The question addressed here is at which pressure the volume per atom of Al2AsP (R3m) reaches 21.3 Å³, within 0.1 Å³. It is answered by PBEsol calculations in GPAW 26.7.0. Within the present scheme, calculations are possible exclusively at 0, 1.5, 3 and 6 GPa.

A first calculation at 0 GPa gives 21.7 Å³. The current value is too high. It is known that pressure lowers the volume per atom. The search therefore moves to 1.5 GPa, which yields 21.3 Å³. With this result inside the tolerance, the search ends.